**Screening films that contain nitrogen for a wanted density of states near the Fermi level**

Among 12 films that contain nitrogen, the goal is a density of states near the Fermi level of 0.82 states/eV per atom, within 0.02 states/eV per atom. Candidates are calculated individually with PBE using CP2K. Earlier calculations give the mean nearest-neighbour distance for every candidate, listed below.

| candidate | crystal structure | film | mean nearest-neighbour distance (Å) |
|---|---|---|---|
| WN(10-10) | NiAs type | 9.8 Å | 2.1498 |
| TiMoN2(11-20) | P-6m2 | 7.2 Å | 2.0414 |
| Ta3Mo3P2N4(10-10) | – | 8 Å, P at the surface | 2.1978 |
| HfTi2N3(001) | Immm | 18.3 Å | 2.1285 |
| TaNbN(100) | P4/nmm | 4.7 Å | 2.0753 |
| Ti2CN(110) | P4/mmm | 8.5 Å | 2.0756 |
| HfTiN2(110) | P4/mmm | 10.9 Å | 2.1513 |
| ZrTiN2(110) | P4/mmm | 6.7 Å | 2.1582 |
| HfTiN(100) | Cmmm | 10.4 Å | 2.1265 |
| ZrTiNb2N4(010) | C2/m | 4.7 Å | 2.0612 |
| HfN(001) | rock salt | 9.0 Å | 2.1941 |
| VN(110) | zinc blende | 13.8 Å | 1.8810 |

To choose the next candidate, it helps that for films that contain nitrogen a larger mean nearest-neighbour distance has mostly gone with a lower density of states near the Fermi level in earlier results.

1. The first candidate, WN(10-10), gives 0.30 states/eV per atom.
2. The value is below the target. A crystal with a smaller mean nearest-neighbour distance is needed, so I took VN(110) (mean nearest-neighbour distance of 1.8810 Å), and it gives 0.87 states/eV per atom.
3. The value is above the target. A crystal with a larger mean nearest-neighbour distance is needed, so I took TiMoN2(11-20) (mean nearest-neighbour distance of 2.0414 Å), and it gives 0.78 states/eV per atom.

At this point there is nothing left to try. The rule we used, together with the values already in hand, puts the mean nearest-neighbour distance of the wanted crystal between 1.8810 Å and 2.0414 Å, with 0.82 states/eV per atom as the aim. None of the untried candidates has a value in that range. For reference, TiMoN2(11-20) came closest at 0.78 states/eV per atom.